**Finding a crystal with a target maximum zone-centre phonon frequency without LO shift among crystals of space group Cm**

Among 12 crystals of space group Cm, find one with a maximum zone-centre phonon frequency without LO shift of 303 cm⁻¹ (tolerance 20 cm⁻¹). Calculations: MACE-MPA-0 in MACE, one candidate per run. Here are the candidates with their bulk modulus, taken from earlier calculations:

| candidate | bulk modulus (GPa) |
|---|---|
| Zr2Hf3TiN6 | 266.76 |
| Ni3Cu5 | 150.04 |
| GaIn5As5P | 55.28 |
| FeCoB | 233.75 |
| Mg3CdO4 | 108.43 |
| Cu2GeSe3 | 52.31 |
| Y2SiGeO7 | 126.90 |
| In3Au2PdSn6 | 46.30 |
| Ga5InP6 | 78.01 |
| GeSn3Pb4 | 30.39 |
| VAlMoGe3 | 143.55 |
| YGa5N6 | 132.01 |

Among crystals of space group Cm, those with a higher bulk modulus have mostly had a higher maximum zone-centre phonon frequency without LO shift in earlier results. That guides which candidate to try.

1. Mg3CdO4 goes first and gives a maximum zone-centre phonon frequency without LO shift of 588 cm⁻¹.
2. Too high. A lower bulk modulus should help, so GeSn3Pb4 (30.39 GPa) comes next and yields 168 cm⁻¹.
3. By a linear estimate the target needs a bulk modulus of about 55.47 GPa. I ran GaIn5As5P (55.28 GPa), the nearest remaining, and got 302 cm⁻¹.

GaIn5As5P does it, with 302 cm⁻¹ against the target of 303 cm⁻¹. Total: three runs.